**Matching a wanted shear modulus within crystals that contain rubidium**

PBE calculations in Quantum ESPRESSO, one candidate at a time, seek a shear modulus of 7 GPa (within 1 GPa) among 10 crystals that contain rubidium.

The table lists the formation energy of each candidate, as obtained in earlier calculations.

| candidate | structure | formation energy (eV/atom) |
|---|---|---|
| RbMgScN2 | P-4m2 | -0.7950 |
| Rb5ICl4 | P4/mmm | -1.7865 |
| RbKCa2F6 | Fm-3m | -3.4486 |
| CsRbSnI6 | F-43m | -1.0353 |
| RbSrCl3 | Cmcm | -2.3392 |
| Rb2WBr6 | Fm-3m | -1.1266 |
| RbKCd2F6 | Fm-3m | -2.4252 |
| Cs2Rb2PI | R-3m | -0.6716 |
| CsRbSnCl6 | F-43m | -1.5529 |
| Rb2WCl6 | Fm-3m | -1.3895 |

In earlier results for crystals that contain rubidium, the shear modulus is mostly lower where the formation energy is higher. Candidates are chosen accordingly.

First candidate: Cs2Rb2PI, giving 3 GPa. Since the value is too low, the search moves to a lower formation energy: CsRbSnI6 (-1.0353 eV/atom), giving 3 GPa. This is too low, so a crystal with a lower formation energy comes next: CsRbSnCl6, with -1.5529 eV/atom. It gives 5 GPa. By a straight line through the last two results, the target lies at a formation energy of about -2.0705 eV/atom. RbSrCl3 (-2.3392 eV/atom) is nearest and yields 7 GPa. With the result inside the tolerance of the target, this crystal is the one sought. The search took four runs.